## Candidates among crystals of space group P-3m1 for a chosen minimum direct gap

Which of 11 crystals of space group P-3m1 has a minimum direct gap of 1.09 eV, to within 0.03 eV? Each candidate is calculated in turn with r2SCAN in the unnamed code. These calculations start from structures that had already been relaxed with rVV10.

The table below gives the known mean atomic mass of every candidate.

| candidate | mean atomic mass (u) |
|---|---|
| Hf3Se2S4 | 91 |
| GeBi2Sb2Te7 | 136 |
| Sc2Ge2Te5 | 97 |
| Pt3Se2S4 | 97 |
| ZrSn3Se8 | 90 |
| In2Ge2O5 | 51 |
| Ga2Ge2O5 | 41 |
| Zr3Se2S4 | 62 |
| Lu2Ge2O5 | 64 |
| Y2Ge2O5 | 45 |
| Y2Ge2Te5 | 107 |

For crystals of space group P-3m1, previous results suggest that the minimum direct gap is mostly smaller when the mean atomic mass is higher, and the candidates are chosen with this in mind. First, GeBi2Sb2Te7 is calculated: 0.48 eV. This is too low, so a crystal with a lower mean atomic mass is tried next: ZrSn3Se8, whose mean atomic mass is 90 u. It gives 1.05 eV. The value is below the target. The next candidate has a lower mean atomic mass: Lu2Ge2O5, at 64 u, which gives 1.10 eV. The target is met by Lu2Ge2O5, at 1.10 eV, after three runs.